Target: a mean nearest-neighbour distance of 3.087 Å for PbTe (rock salt), within 0.008 Å. Calculations with PBEsol in GPAW search over share of Te replaced by Se. The search is limited to runs at 0, 25, 50, 75 and 100 %.

At 100 %, the result is 3.049 Å. The first run used the extreme setting and gave a value that is too low, so only settings on one side remain. The next is 50 %, which gives 3.133 Å.

A straight line through the last two runs reaches the target at about 77 %. The nearest available setting, 75 %, gives 3.091 Å. This is within tolerance of the target, 3.087 Å, and the search ends after three runs.